To find the pressure that gives Ti2Ga (P6_3/mmc) a lattice parameter c of 5.243 Å (within 0.005 Å), we ran a series of LDA calculations in the unnamed plane-wave code. Keep in mind that the calculations are available at 0, 2.5, 5 and 7.5 GPa and at no other settings.

A first calculation at 0 GPa returns 5.309 Å.

The current value is too high, and pressure usually shortens the lattice parameters. This points to 5 GPa as the next setting. The run gives 5.242 Å.

This falls inside the tolerance, so no further runs are needed. In total the search took two runs.

By interpolation between the runs, the value would hit 5.243 Å exactly at roughly 4.93 GPa.